## Finding a target transverse speed of sound among crystals of three elements

This search covers 12 crystals of three elements. The target is a transverse speed of sound of 3.51 km/s, within 0.08 km/s. We run SevenNet-l3i5 in SevenNet for one candidate at a time. For each candidate, the volume per atom is known from earlier work. Here are the values.

```
candidate,structure,volume per atom (Å³)
Ru4SiGe3,R3,14.422
SrCa2P2,P-3m1,28.781
Cs2TaCl6,Fm-3m,33.748
Y6Al2O,Fm-3m,24.305
CoNi2Ru,Cc,11.547
MnCo4Ni3,P-4m2,11.095
B4P3N,P6_3mc,10.286
TiNiGe,half-Heusler,14.836
MgSnN2,P3m1,14.504
Sn2SeO3,R-3m,17.508
InCu2Ag,Pm,15.952
ZrZnO3,R3c,12.188
```

For crystals of three elements, earlier results show that a larger volume per atom mostly goes with a lower transverse speed of sound. We use this to pick the next candidate.

We start with Sn2SeO3. Its transverse speed of sound comes out as 2.43 km/s.

The result is too low, so we go to a smaller volume per atom. The next candidate is MnCo4Ni3 (volume per atom 11.095 Å³). We get 3.19 km/s.

The result is too low. Next comes a crystal with a smaller volume per atom. We take B4P3N (10.286 Å³) and get 6.39 km/s.

The search ends here without a match. From the results so far and the search rule, the wanted crystal should have a volume per atom between 10.286 Å³ and 11.095 Å³. No untried candidate lies in that range. The closest result was for MnCo4Ni3, with 3.19 km/s.